**Choosing the biaxial strain in the (10-10) plane at which ScAlIn2O6 (R3) attains a required density**

We want the biaxial strain in the (10-10) plane at which ScAlIn2O6 (R3) has a density of 5.706 g/cm³, within 0.010 g/cm³. To find it, runs are made with PET-OMAD-S in UPET 0.3.1. A run may be requested at -1.2, 0, +1.2 and +2.4 %, but not at any other setting.

At 0 %, the starting point, the result is 5.880 g/cm³. The current value is too high. It is known that stretching a crystal usually lowers its density, so the appropriate next step is +1.2 %, for which the value is 5.795 g/cm³. A straight line through the last two runs reaches the target at about +2.5 %. The nearest available setting is +2.4 %, which gives 5.711 g/cm³. That is close enough to the target to count, and the search ends here.